**Biaxial strain in the (001) plane as a means to set the minimum direct gap of Ga3AlN4 (Pm)**

The aim here is to find the biaxial strain in the (001) plane that gives Ga3AlN4 (Pm) a minimum direct gap of 2.39 eV, within 0.02 eV. All runs use PBEsol, in VASP. The calculations cover only the settings -1, 0, +1 and +2 %.

At -1 %, the first run gives 2.45 eV. Too high a result at the end of the range leaves only one direction open. The first run gave such a result. The next run therefore uses +1 %. It yields 2.23 eV. By a linear estimate from the last two runs, the target lies at about -0.5 %. The next run is at 0 %, the closest setting. It gives 2.38 eV. With 2.38 eV at 0 %, the target of 2.39 eV is reached.

For reference, the runs are listed below in the order in which they were made.

```
strain (%),minimum direct gap (eV)
-1,2.45
1,2.23
0,2.38
```